Ru2Ge3 (P-4c2): setting the density by biaxial strain in the (001) plane

Goal: find the biaxial strain in the (001) plane at which the density of Ru2Ge3 (P-4c2) reaches 8.982 g/cm³, within 0.010 g/cm³. Calculations with r2SCAN in VASP 6.6.1 are used to answer this. Available settings for the runs: -0.75, 0, +0.75 and +1.5 %, and no others.

Run 1, at -0.75 %, comes out at 9.209 g/cm³. Current result is too high, and stretching a crystal usually lowers its density. That points to 0 %, which comes out at 9.130 g/cm³. A straight line through the last two runs reaches the target near +1.41 %. The nearest available setting is +1.5 %, which gives 8.977 g/cm³. That is within tolerance, so the search stops here.